At what biaxial strain in the (010) plane does the volume per atom of Nb2O5 (Pbam) reach 18.63 Å³, to within 0.05 Å³? This question is addressed here by calculations with PET-OMat-S in UPET 0.3.1. The set of settings at which calculations were possible is limited to -0.75, 0, +0.75 and +1.5 %.

Calculated at 0 %, the value is 18.33 Å³.

Given that the present result is too low, and given that stretching a crystal usually gives it more volume, the appropriate next setting is +1.5 %. It gives 19.15 Å³.

A linear estimate from the last two runs places the target near +0.55 %. The closest setting that can be used is +0.75 %, and there the value is 18.60 Å³.

This value meets the target of 18.63 Å³ within the tolerance, so no further runs are required.